Films with (100) faces: screening by ionisation energy

The question here is which of the 11 films with (100) faces comes to an ionisation energy of 4.7 eV, to within 0.1 eV. Calculations are done one candidate at a time, with PBE+D3 in CP2K. The crystal structures had been relaxed beforehand with PBE, not with the method used for these calculations.

The table below lists the band gap of each candidate, taken from earlier calculations.

```
candidate,crystal structure,film,band gap (eV)
GaIn4As3P2(100),Imm2,8.5 Å,0.899
SnCO4(100),I-4,4.8 Å,1.848
Mg3Zn2O5(100),C2/m,8.7 Å,0.000
Ga2In3P5(100),I-4m2,6.1 Å,0.523
CaH2(100),Pnma,8.9 Å,3.244
CsLiBr2(100),P4/nmm,13.1 Å,4.150
SnO2(100),I4/m,5.4 Å,0.199
MgSnO2(100),P4/nmm,6.2 Å,1.795
SnSiO4(100),P-42_1m,4.5 Å,2.601
GeO2(100),Pbcn,4.4 Å,2.048
Al2Ga2InSb5(100),Imm2,6.7 Å,0.186
```

The choice was guided by earlier results for films with (100) faces: where the band gap is larger, the ionisation energy is mostly higher as well. SnCO4(100) is calculated first and gives 7.8 eV. With the result too high, the next choice is Mg3Zn2O5(100), which has a smaller band gap (0.000 eV). The calculation gives 4.2 eV. Taking the last two results as points on a straight line places the target at a band gap near 0.257 eV. With 0.199 eV, SnO2(100) is the nearest remaining candidate. It gives 7.2 eV. As the result exceeds the target, the next candidate has a smaller band gap. Al2Ga2InSb5(100) (0.186 eV) yields 4.7 eV. That matches 4.7 eV closely enough, so the search stops after four runs.